We want the pressure that brings the volume per atom of Sr2HfTiO6 (P4/mmm) to 12.82 Å³, to within 0.03 Å³. Calculations with PBEsol in VASP are used to find it. In this workflow the setting can take the values 0, 2.5, 5 and 10 GPa and nothing in between.

We start at 2.5 GPa and obtain 12.66 Å³.

The current value is too low. Since pressure lowers the volume per atom, the next setting has to lie on the side that corrects this, which is 0 GPa. It gives 12.84 Å³. That is close enough to 12.82 Å³ to fall within the tolerance, and the search stops after two runs.